Screening crystals of four elements by band gap

I look for a band gap of 1.26 eV, within 0.07 eV, among 9 crystals of four elements. Each candidate is calculated separately with PBE in ABINIT.

I start from the formation energies calculated earlier for each candidate.

\begin{tabular}{lrr}
\hline
candidate & structure & formation energy (eV/atom) \\
\hline
CaTi2PbO6 & I4mm & -2.696 \\
Al3Ga4InN8 & Cm & -0.705 \\
Zr3Ti3In2C2 & P4mm & -0.539 \\
YSc2InN4 & I-4m2 & -1.261 \\
Rb4CoAuC4 & P-3m1 & 0.178 \\
ScInCdSe4 & P222 & -0.873 \\
ZrInCuBi & P4/nmm & -0.104 \\
TiRuBi2O6 & Pmm2 & -1.396 \\
GaSbAsN & Pmm2 & 0.251 \\
\hline
\end{tabular}

My choice follows earlier results for crystals of four elements, in which the band gap is mostly smaller where the formation energy is higher.

Zr3Ti3In2C2 comes first. It gives 0.00 eV.

Below target. The next choice is CaTi2PbO6, with a lower formation energy of -2.696 eV/atom, giving 2.15 eV.

Too high. Moving to a higher formation energy, the next choice is TiRuBi2O6 (-1.396 eV/atom), which yields 0.00 eV.

I made three runs in total and found nothing. Judging by those results and the search rule, the wanted formation energy lies between -2.696 eV/atom and -1.396 eV/atom. I have no untried candidate there. The closest I got was 2.15 eV, for CaTi2PbO6.